The task is to find, among 12 crystals that contain iodine, a crystal with a band gap of 3.14 eV. The tolerance is 0.20 eV. The calculations use PBEsol in GPAW, one candidate at a time.

The following table lists the mean nearest-neighbour distance of the candidates. Each value is taken from earlier calculations.

| candidate | structure | mean nearest-neighbour distance (Å) |
|---|---|---|
| CsRbTeI6 | F-43m | 3.1869 |
| Li2ICl | P4/mmm | 2.7604 |
| KCdI2Br | P4/mmm | 3.0567 |
| MgInSe2I | P2/m | 2.6807 |
| KI | rock salt | 3.4960 |
| SrAg4Se2I2 | P4/mmm | 2.7413 |
| ScBi2S4I | P4/mmm | 2.7543 |
| K3I2Br | P4/mmm | 3.5618 |
| ScSb2S4I | P4/mmm | 2.6771 |
| MgScSe2I | I-4m2 | 2.6487 |
| ScAs2S4I | P4/mmm | 2.5149 |
| CsAuICl2 | Fmmm | 2.7319 |

Earlier results for crystals that contain iodine help here. In them, mean nearest-neighbour distance and band gap mostly increase together. The choice of candidate follows from this.

The first candidate is MgInSe2I. Its band gap comes out at 0.52 eV. The value lies below the target. So the next candidate should have a larger mean nearest-neighbour distance. We take CsRbTeI6, whose mean nearest-neighbour distance is 3.1869 Å. The result is 1.10 eV. The value is too low. We therefore choose a crystal with a larger mean nearest-neighbour distance. That crystal is K3I2Br, with 3.5618 Å. It gives 3.18 eV. This crystal meets the target within the tolerance. No further candidates are needed.